For TiAl3 (I4/mmm) we are looking for the strain along [110] under uniaxial stress that gives a mean nearest-neighbour distance of 2.6562 Å, with a tolerance of 0.0030 Å. The calculations use PBE in VASP 6.6.1. The list of possible settings is short: -2.4, -1.6, -0.8 and 0 %. Nothing outside that list can be run.

The first run is at 0 %, and it gives 2.7195 Å. Here the physics tells us where to go: stretching a crystal usually moves its atoms apart. Our value is too high, so we step to -0.8 % and get 2.6977 Å. A straight line through the last two runs reaches the target at about -2.32 %. The nearest setting we can use is -2.4 %, and it gives 2.6542 Å. That falls within the tolerance, so we are done.